The aim is to find the strain along [001] under uniaxial stress at which LaMnGe (P4/nmm) attains a uniaxial stress of 0.31 GPa, to within 0.05 GPa. Calculations with PBEsol in the unnamed code provide the answer. Runs are available at -2, -1, +1 and +2 % and at no other settings.

The search starts at -1 %, where the result is -0.19 GPa.

The current result is too low, and more stretching needs more tensile stress. The next run therefore uses +1 % and yields 0.29 GPa.

With this result inside the tolerance, the search concludes.